BiSbTe3 (P3m1): the pressure that gives a lattice parameter c of 30.0747 Å within 0.0300 Å is sought. Each run uses MACE-MPA-0+D3(BJ) in MACE. The available settings are 0, 0.5, 1 and 2 GPa, and no others can be run.

The first calculation, at 0 GPa, returns 30.2515 Å.
Current result: too high. Because pressure usually shortens the lattice parameters, 1 GPa is the setting to try next. The run gives 29.9501 Å.
Drawing a line through the last two results gives about 0.59 GPa. At 0.5 GPa the result is 30.0846 Å.
This is within tolerance of the target, so the search ends.